Which of 13 crystals of space group C222 has a density of 3.162 g/cm³, to within 0.200 g/cm³? To answer this, the density is calculated for one candidate at a time, with PBE in CP2K 2026.2.

The candidates, with their known mean atomic mass, are listed in the following table.

| candidate | mean atomic mass (u) |
|---|---|
| Zr2HfTiO8 | 45 |
| ZrGe3O8 | 36 |
| Zr2HfGeO8 | 47 |
| AuHgPb8 | 206 |
| Nb2CrSi6 | 45 |
| TiTaV2Si8 | 46 |
| Si4GeSnO12 | 28 |
| Ta4Al11Ru | 70 |
| TiGe2O6 | 32 |
| Ta4Al11Pt | 76 |
| ZrHf3O8 | 63 |
| Ni2WMoSi8 | 52 |
| In3AsP2 | 80 |

For crystals of space group C222, previous results indicate that the density is mostly higher where the mean atomic mass is higher. The search makes use of this when choosing the next crystal.

1. First, AuHgPb8 is calculated, giving 10.833 g/cm³.
2. Since the value exceeds the target, the next candidate should have a lower mean atomic mass. This is Zr2HfGeO8, at 47 u, which yields 5.699 g/cm³.
3. That is too high, so the next candidate is a crystal with a lower mean atomic mass: Si4GeSnO12, whose mean atomic mass is 28 u. It gives 2.923 g/cm³.
4. Assuming a straight line through the last two results gives an estimated mean atomic mass of 30 u. Of the candidates still open, TiGe2O6, with 32 u, is closest. It gives 2.945 g/cm³.
5. Since the value falls short of the target, the next candidate should have a higher mean atomic mass. This is Zr2HfTiO8, at 45 u, which yields 5.392 g/cm³.
6. From the last two results, a straight line suggests a mean atomic mass of about 33 u. The remaining candidate closest to this is ZrGe3O8 (36 u), giving 5.026 g/cm³.

The search ends here without a match. Judging by the results so far and the rule that guided the search, the crystal sought should have a mean atomic mass between 32 u and 36 u, yet none of the candidates still untried falls in that range. The closest result was that of TiGe2O6, at 2.945 g/cm³.